Finding a crystal with a chosen minimum direct gap among crystals that contain silicon

Among 8 crystals that contain silicon, I want one whose minimum direct gap is 3.801 eV, within 0.100 eV. I run PBE+D3(BJ) in GPAW, one candidate after another. I relaxed all crystal structures with LDA before these calculations.

The mean atomic mass of each candidate is already known:

| candidate | structure | mean atomic mass (u) |
|---|---|---|
| SiGeSn2N4 | Pmc2_1 | 49.27 |
| SiO2 | P6_222 | 20.03 |
| SiO2 | C222_1 | 20.03 |
| SiO2 | P4_12_12 | 20.03 |
| SiS2 | I-42d | 30.74 |
| Si2N2O | Cmc2_1 | 20.04 |
| Zn2SiGeN4 | P2_1 | 35.94 |
| SiO2 | P6_422 | 20.03 |

For crystals that contain silicon, I know from earlier results that the minimum direct gap is mostly smaller when the mean atomic mass is higher. I pick candidates accordingly.

1. First candidate: Zn2SiGeN4. Result: 2.882 eV.
2. Below target. The next choice is Si2N2O, with a lower mean atomic mass of 20.04 u, giving 5.315 eV.
3. The last two results, joined by a straight line, point to a mean atomic mass of about 29.93 u. I pick SiS2, at 30.74 u, and get 2.900 eV.

I made three runs in total and found nothing. Judging by those results and the search rule, the wanted mean atomic mass lies between 20.04 u and 30.74 u. I have no untried candidate there. The closest I got was 2.900 eV, for SiS2.